Target: a volume per atom of 16.69 Å³ within 0.01 Å³ for Si2SnO6 (C222). Variable: strain along [010] under uniaxial stress. Calculations: rigid-ion Morse, LAMMPS 22 Jul 2025. Runs can be made only at -2.4, -1.2, 0, +1.2 and +2.4 %.

First result, at 0 %, is 16.81 Å³.

The value so far is too high. Since stretching a crystal usually gives it more volume, the next setting is -2.4 %, on the side this indicates. It gives 16.69 Å³. The target is 16.69 Å³, and this result is within the tolerance. Total: two runs.